## Screening of crystals that contain potassium for a target band gap

Which of 9 crystals that contain potassium has a band gap of 3.446 eV, within 0.200 eV, is examined here with LDA in GPAW 26.7.0, the band gap being calculated for one candidate at a time. The crystal structures had previously been relaxed with PBEsol.

The table below lists the known mean atomic mass of each candidate.

| candidate | structure | mean atomic mass (u) |
|---|---|---|
| KLiNb2O6 | C2 | 32.78 |
| KPt2Se3 | R-3m | 111.03 |
| KLiHgTe2 | I-4m2 | 100.37 |
| KSbF6 | Fm-3m | 34.36 |
| KClO4 | P4_2/nmc | 23.09 |
| KInS2 | I-42d | 54.51 |
| KLaTiO4 | P4/nmm | 41.41 |
| KLaHfNbO6 | F-43m | 54.54 |
| KScO2 | R-3m | 29.01 |

The choice of candidates was guided by earlier results for crystals that contain potassium, according to which those with a higher mean atomic mass mostly show a smaller band gap.

1. Calculation of KInS2 as the first candidate yields 1.746 eV.
2. The result lies below the target. Accordingly, KScO2, whose mean atomic mass of 29.01 u is lower, is calculated next and gives 3.533 eV.

This crystal is therefore the one that was sought, and the search was concluded after two runs.